Candidate by candidate, r2SCAN calculations in GPAW test 9 crystals of space group Cm for a minimum direct gap within 0.08 eV of 3.50 eV.

Earlier calculations already give the formation energy of each candidate, listed below.

| candidate | formation energy (eV/atom) |
|---|---|
| Si4SnC5 | -0.062 |
| CdCu2SiTe3Se | -0.289 |
| Sn2Sb2Te3S2 | -0.184 |
| Hf2TiGeO8 | -3.040 |
| Al3InN4 | -1.150 |
| TaNbN2 | -0.919 |
| AlGa2As3 | -0.513 |
| Sc3Al3In2N8 | -1.187 |
| Y3Sc2In3N8 | -1.229 |

For crystals of space group Cm, earlier results link the two properties in opposite directions: where the formation energy is higher, the minimum direct gap is mostly smaller. That pattern steers the search.

1. We begin with Sn2Sb2Te3S2, which gives 0.38 eV.
2. That is too low, so we pick a crystal with a lower formation energy: Hf2TiGeO8, with -3.040 eV/atom. It gives 3.48 eV.

This crystal fits the target, and the search finishes after two runs.